A target effective hole mass among crystals that contain indium

Task: among 10 crystals that contain indium, find one whose effective hole mass is 0.20 mₑ, within 0.02 mₑ. The effective hole mass comes from r2SCAN calculations in VASP, done one at a time.

Known values of the minimum direct gap, from earlier calculations, are listed for each candidate below.

```
candidate          minimum direct gap (eV)
Al5InN6 (P3m1)                        1.86
InAlN2 (C2/m)                         2.51
InP (wurtzite)                        1.11
Sc4AlInN6 (C2/m)                      2.07
GaIn3S6 (R3)                          1.13
YGa2InN4 (I-4)                        1.92
GaIn4BN6 (Cm)                         0.93
LaLuIn2O6 (I-42m)                     2.85
Sc3InN4 (Cmmm)                        1.17
Al2In4SbP5 (Cm)                       0.52
```

Among crystals that contain indium, a larger minimum direct gap mostly goes with a larger effective hole mass, according to earlier results. The search uses this as a guide. For a start, InAlN2 is taken. Its effective hole mass is 0.59 mₑ. The value lies above the target, so the next candidate needs a smaller minimum direct gap. YGa2InN4, with 1.92 eV, gives 1.30 mₑ. The value for YGa2InN4 moved the wrong way. The rule of thumb based on the minimum direct gap is only a guide, and the search continues. Since the value is too high, Al2In4SbP5 is chosen next for its smaller minimum direct gap, 0.52 eV. It gives 0.21 mₑ. That matches the target of 0.20 mₑ, so this is the crystal sought. The search stops here.